**Pressure as a handle on the mean nearest-neighbour distance of CsSrBr3 (P1)**

The question here is which pressure brings the mean nearest-neighbour distance of CsSrBr3 (P1) to 3.157 Å, with a tolerance of 0.006 Å. The runs were done with PET-OMat-S in UPET. Runs are possible only at the following settings: 0, 1, 2 and 4 GPa.

At 0 GPa, the first result is 3.196 Å. The current result is too high. We know that pressure usually brings the atoms closer together, so we move to 2 GPa, and the value there is 3.159 Å. This is within the tolerance, so the search ends here.